Among 10 crystals that contain antimony, the target is a maximum zone-centre phonon frequency without LO shift of 563.51 cm⁻¹ to within 20.00 cm⁻¹. Calculations use SevenNet-0 in SevenNet 0.13.0 and treat one candidate at a time. The mean atomic mass of each candidate is already known and listed below.

```
candidate,mean atomic mass (u)
AlIn3Au2Sb6 (C222),124.66
BaSbBr (Fmmm),113.00
GaInSbAs (R3m),95.31
Fe2Sb2O7 (C2/m),42.47
Ga6SbAsP4 (Cm),61.58
GaInSb2 (P3m1),107.02
TiNi2Sb (P6_3/mmc),71.75
Ga3InSbAs3 (Amm2),83.81
GaIn4Sb3As2 (I-4m2),104.41
Al4Sb3As (Cm),68.52
```

The search draws on a trend seen earlier for crystals that contain antimony: a higher mean atomic mass mostly comes with a lower maximum zone-centre phonon frequency without LO shift. The first candidate is Ga3InSbAs3, with a maximum zone-centre phonon frequency without LO shift of 210.52 cm⁻¹. Since the value is below the target, the next candidate has a lower mean atomic mass: Fe2Sb2O7 at 42.47 u, giving 814.23 cm⁻¹. Linear estimate from the last two results: a mean atomic mass of about 59.64 u. Nearest remaining candidate: Ga6SbAsP4 (61.58 u). Result: 334.61 cm⁻¹. With three runs completed, the results and the guiding rule narrow the mean atomic mass of the wanted crystal to the range from 42.47 u to 61.58 u. The candidate list contains no untried crystal in this range, so the search ends here. The nearest result was 334.61 cm⁻¹, for Ga6SbAsP4.